Objective: find the biaxial strain in the (001) plane at which the strain normal to the plane of Si7Sn (Amm2) reaches -0.81 % within 0.20 %. Each run is a PBEsol calculation in VASP. Runs are available only at the following settings: -2, -1, +1 and +2 %.

Run 1, at +2 %: -1.66 %.
As a crystal that is stretched in a plane usually gets thinner across it, a value that is too low indicates on which side to continue. The next run uses -1 % and yields 0.90 %.
From a linear estimate the target lies at about +1.0 %. At +1 %, the nearest available setting, the value is -0.80 %.
This meets the target within the tolerance, which concludes the search.

Each run described above appears below, ordered by time of execution.

```json
[
  {"strain (%)": 2, "normal strain (%)": -1.66},
  {"strain (%)": -1, "normal strain (%)": 0.90},
  {"strain (%)": 1, "normal strain (%)": -0.80}
]
```